Calculations with UPET 0.3.1 at the PET-OMat-S level were used to find the strain along [100] under uniaxial stress for which the transverse strain of YAlGa2N4 (Pm) lies within 0.04 % of 0.45 %. Only a fixed set of settings could be run, namely -1.6, -0.8, +0.8 and +1.6 %.

A first run at +0.8 % resulted in -0.21 %.

It is known that a crystal that is stretched in one direction usually shrinks across it. Because the current value was too low, this pointed to -1.6 % as the next setting, and the run there gave 0.47 %. This falls within the tolerance, and the search was complete.